The task is to find, among 14 crystals with the wurtzite structure, one with a maximum zone-centre phonon frequency without LO shift of 542.60 cm⁻¹, within 30.00 cm⁻¹. Candidates are calculated one by one with MACE-MPA-0 in MACE.

We start from earlier calculations of the volume per atom. The table gives it for every candidate.

```
candidate  volume per atom (Å³)
CdS                      26.317
WN                       12.026
GeSn                     28.648
SiGe                     21.871
AgH                      11.468
GePb                     31.910
SnC                      16.306
GeC                      12.420
SiC                      10.620
CdO                      17.035
InN                      16.169
MoN                      12.018
BeO                       7.070
AcN                      25.057
```

Earlier work on crystals with the wurtzite structure links volume per atom to maximum zone-centre phonon frequency without LO shift. A larger volume per atom mostly comes with a lower maximum zone-centre phonon frequency without LO shift. The choice of candidates follows this. SiGe is calculated first and gives 319.74 cm⁻¹. The result is below the target, so we pick a crystal with a smaller volume per atom. This is InN, with 16.169 Å³. It yields 550.24 cm⁻¹. Its result lies within the tolerance of the target value, 542.60 cm⁻¹. This crystal is the one sought.